Using Quantum ESPRESSO with PBEsol, we determined which biaxial strain in the (010) plane brings the volume per atom of ScTi3C4 (Cmmm) to 10.93 Å³, allowing a deviation of 0.05 Å³. Runs are available at -3, -1.5, 0, +1.5 and +3 % and at no other settings.

A calculation at 0 % gives a value of 10.41 Å³.

The value obtained so far is too low. Since stretching a crystal usually gives it more volume, the next run was made at +1.5 %, which gives 10.66 Å³.

A linear estimate based on the last two points places the target near +3.1 %. We therefore ran at +3 %, the closest setting available, and obtained 10.90 Å³.

The search therefore ends at +3 %, with 10.90 Å³, after three runs.

All runs described above are summarised below, in the order in which they were performed.

| strain (%) | volume per atom (Å³) |
|---|---|
| 0 | 10.41 |
| 1.5 | 10.66 |
| 3 | 10.90 |